Which of 9 crystals with the rock-salt structure has a linear thermal expansion coefficient at 300 K of 15.6 ×10⁻⁶/K, within 0.4 ×10⁻⁶/K? We calculate the linear thermal expansion coefficient at 300 K for one candidate at a time with PBE in VASP.

We already know the Debye temperatures from earlier calculations. They are:

| candidate | elastic Debye temperature (K) |
|---|---|
| SrSe | 259.56 |
| HfN | 492.06 |
| NbC | 751.78 |
| SrO | 428.04 |
| NaF | 469.58 |
| TiC | 922.19 |
| ScN | 880.29 |
| SrS | 327.65 |
| SrTe | 203.70 |

In crystals with the rock-salt structure, a higher Debye temperature tends to come with a smaller linear thermal expansion coefficient at 300 K. Earlier results show this, and it steers the next pick.

We start with SrTe, which gives 16.6 ×10⁻⁶/K.

The value is too high. Next comes SrSe, whose Debye temperature is higher, at 259.56 K. It gives 15.6 ×10⁻⁶/K.

This is the crystal we looked for.